We searched 14 crystals that contain sulfur for a crystal whose density equals 6.04 g/cm³ to within 0.20 g/cm³, calculating one candidate at a time with rev-vdW-DF2 in CP2K.

The search was guided by the known mean atomic mass of each candidate, given in the table below.

```
candidate          mean atomic mass (u)
Cd2SeS (P-4m2)                    83.96
W3MoS12 (P4)                      64.51
HfMoTeS3 (P3m1)                   83.04
Mg4Se3S (P-43m)                   45.77
HfSeS (Cm)                        96.51
TaS2 (P6_3/mmc)                   81.69
HfSnTe2S2 (Imma)                 102.75
Cd2HgS3 (Cmc2_1)                  86.93
MoTeS (R3m)                       85.20
Cd2SeS (P4/mmm)                   83.96
Na3SbS4 (I-43m)                   39.87
TaWTeS3 (P3m1)                    98.09
Mo4TeSe3S4 (Pm)                   73.05
HfTiSn2Se3S5 (Pm)                 71.75
```

Earlier results for crystals that contain sulfur showed that those with a higher mean atomic mass mostly had a higher density. This guided the choice of candidates. A first calculation for W3MoS12 yielded a density of 4.41 g/cm³. The result was too low, so a crystal with a higher mean atomic mass was chosen next: MoTeS, with a mean atomic mass of 85.20 u. It gave 6.54 g/cm³. According to a linear estimate, the target corresponded to a mean atomic mass of about 80.34 u. The next candidate was TaS2 (81.69 u), which gave 7.08 g/cm³. The rule of thumb failed for TaS2, whose result lay further from the target. The mean atomic mass alone was therefore not decisive, and the search went on. Since the value exceeded the target, the next candidate had a lower mean atomic mass. This was HfTiSn2Se3S5 (71.75 u), which gave 5.10 g/cm³. A linear estimate from the two most recent results put the target near a mean atomic mass of 76.47 u. The closest remaining candidate was Mo4TeSe3S4, with 73.05 u, which yielded 5.98 g/cm³. This crystal met the requirement, and the search ended after five runs.